The question here is which biaxial strain in the (001) plane brings the in-plane stress of GeSnO4 (Pnc2) to 5.57 GPa within 1.00 GPa. It is answered with r2SCAN calculations in VASP. The choice is limited to -3, -1.5, +1.5 and +3 %, because runs were possible only at these settings.

The first run, at -3 %, gives -12.48 GPa.
Up to this point the value was too low. It is known that more stretching needs more tensile stress, so the search moved to -1.5 % and obtained -6.15 GPa.
A linear estimate based on the last two runs points to about +1.3 %. We therefore run at +1.5 %, the closest available setting, and obtain 5.93 GPa.
This meets the target within the tolerance, which ended the search.